The question for CoPtO2 (R-3m) is which biaxial strain in the (0001) plane gives a density of 11.1 g/cm³ within 0.1 g/cm³. Runs with r2SCAN in the unnamed code settle it. Only the settings 0, +1.5, +3 and +4.5 % can be computed, and the search is restricted to them.

We start at 0 % and obtain 11.6 g/cm³.

Setting +1.5 % is tried next and gives 11.3 g/cm³. The choice follows from the last result being too high, since stretching a crystal usually lowers its density.

The straight line through the last two results meets the target at roughly +2.5 %. Running at the nearest setting, +3 %, gives 11.1 g/cm³.

That meets the target of 11.1 g/cm³ within the tolerance. The search ends after three runs.